Which of 11 crystals that contain selenium has a density of 4.98 g/cm³, within 0.09 g/cm³? We calculate the density one candidate at a time with r2SCAN in the unnamed code.

The following table collects the mean atomic mass, which is known in advance for all candidates.

```
candidate,mean atomic mass (u)
GeSn2Te2Se2 (C2/m),103.31
HgPb2TeSe2 (Immm),150.09
ZnHgSe2 (Pmn2_1),105.98
Nb6PbSe16 (Amm2),88.18
Mg2Hg2TeSe2S (Pm),95.92
MgZn3Se4 (Cm),67.04
TlCuSe2 (I-42d),106.47
BeCd2Se3 (Cc),78.46
Ge2Se3S (C2),69.04
MgGeSe3 (R-3),66.77
Cd3SeS2 (Imm2),80.05
```

The choice of candidates was guided by earlier results for crystals that contain selenium, in which a higher mean atomic mass mostly came with a higher density.

1. The first calculation, for TlCuSe2, yields 6.88 g/cm³.
2. With the result too high, the search moves to Ge2Se3S, whose mean atomic mass of 69.04 u is lower, and obtains 4.21 g/cm³.
3. A linear estimate from the last two results places the target near a mean atomic mass of 79.83 u, so we take Cd3SeS2, the closest remaining candidate at 80.05 u, which yields 5.02 g/cm³.

With 5.02 g/cm³, Cd3SeS2 meets the target of 4.98 g/cm³, and the search ends after three runs.